Goal: find the biaxial strain in the (100) plane at which the band gap of Ba4ZrTiSn2O12 (I4/mmm) reaches 1.88 eV, within 0.04 eV. Calculations with PBEsol in SIESTA. We can compute at -1, 0, +1 and +2 %, and at no setting in between.

First run at 0 % gives 1.78 eV. The value falls short of the target. A probe at +2 % returns 1.40 eV. Wrong direction. Switching to -1 % gives 1.96 eV. -1 % and 0 % are adjacent settings whose results enclose 1.88 eV. Neither is within tolerance, so the search stops without a match. -1 % is nearer, at 1.96 eV. By linear interpolation the target would be reached at about -0.6 %.